What biaxial strain in the (110) plane brings the volume per atom of InSnO4 (I-4m2) to 14.364 Å³? We accept anything within 0.020 Å³ and find it with PBEsol calculations in VASP. The list of possible settings is short: -3.6, -2.4, -1.2 and 0 %. Nothing outside that list can be run.

First we try -2.4 %. The result is 14.243 Å³.
The result is too low. It helps to recall that stretching a crystal usually gives it more volume. Following that, we try 0 %, which gives 14.461 Å³.
If we draw a straight line through the last two points, it hits the target near -1.1 %. So we run at -1.2 %, the closest available setting, and get 14.356 Å³.
Close enough, so no further runs are needed.